### Searching crystals that contain aluminium for a chosen volume per atom

This search runs through 9 crystals that contain aluminium, one PBE calculation in Quantum ESPRESSO 7.5 at a time, until a volume per atom of 21.0 Å³, within 0.5 Å³, turns up.

Below, each candidate appears with its known mean atomic mass.

| candidate | structure | mean atomic mass (u) |
|---|---|---|
| YSc2AlN4 | I4/mmm | 32.7 |
| AlIn | rock salt | 70.9 |
| RbAlF4 | P4/mbm | 31.4 |
| Al4RhRu3 | Im-3m | 64.3 |
| AlInAs2 | P-4m2 | 72.9 |
| AlPb | R-3m | 117.1 |
| MnAl4Cu | I422 | 37.7 |
| Al4Co | R-3m | 33.4 |
| AlCu2Au | F-43m | 87.8 |

Among crystals that contain aluminium, a higher mean atomic mass mostly goes with a larger volume per atom, according to earlier results. The search uses this to pick its next candidate. Al4RhRu3 goes first, with a volume per atom of 13.5 Å³. That is too low, so we pick a crystal with a higher mean atomic mass: AlPb, with 117.1 u. It gives 25.7 Å³. The last two results, joined by a straight line, suggest a mean atomic mass of about 96.8 u. Among those left, AlCu2Au (87.8 u) fits best. Its result is 14.2 Å³. Here the trail runs out. To reach 21.0 Å³, the crystal should have a mean atomic mass between 87.8 u and 117.1 u, judging by the results so far and the rule that steers the search. None of the remaining candidates lies in that range. The nearest result comes from AlPb, which reaches 25.7 Å³.